# Which pressure brings the lattice parameter b of HfTi2TaSi4 (Pmmm) to a set value

For HfTi2TaSi4 (Pmmm), the lattice parameter b is to be brought to 4.2989 Å, within 0.0100 Å, by choosing the pressure. Calculations with PBEsol in VASP 6.6.1 at different settings settle the question. Here the available settings are 0, 4, 8, 12 and 16 GPa, and results exist for no others.

At 0 GPa, the first run gives a value of 4.4642 Å.

As the value we have is too high, we use the fact that pressure usually shortens the lattice parameters to decide where to go next. This points to 4 GPa, for which the calculation gives 4.3875 Å.

Drawing a straight line through the last two results, we expect the target near 8.6 GPa. We therefore run at 8 GPa, the closest available setting, and obtain 4.3261 Å.

The direction was right, but the step was too small. Going on to 12 GPa yields 4.2766 Å.

The search therefore stops without success. The results for 8 GPa and 12 GPa, two neighbouring settings, enclose 4.2989 Å, but neither is within the tolerance. We report 12 GPa as the closest, with 4.2766 Å, and note that a straight line between the two results reaches the target at about 10.2 GPa.